For YSe (rock salt), we look for the pressure that gives a density of 5.844 g/cm³ within 0.005 g/cm³. The density is calculated with PBE, using CP2K. For this question, the set of allowed settings is fixed: 0, 0.5, 1 and 1.5 GPa.

Starting at 0 GPa, the calculation gives 5.807 g/cm³. At this point the result is too low. It is known that pressure raises the density. Applying this, the next setting is 0.5 GPa, and the run gives 5.843 g/cm³. This is within the tolerance, so the search ends.